We want to find the strain along [001] under uniaxial stress that brings the volume per atom of AlInP2 (P-4m2) to 22.566 Å³, within 0.007 Å³. The volume per atom is calculated with PBEsol+D3(BJ), using SIESTA. The available settings are limited to -1, -0.5, 0, +0.5 and +1 %, and no runs are possible between or beyond them.

The first run, at +1 %, gives 22.599 Å³. The value so far is too high. Since stretching a crystal usually gives it more volume, the next run moves to 0 %, which gives 22.532 Å³. From the last two runs, a linear estimate places the target near +0.51 %. The run at +0.5 %, the nearest available setting, gives 22.565 Å³. That is within the accepted range of the target, so the search finishes here.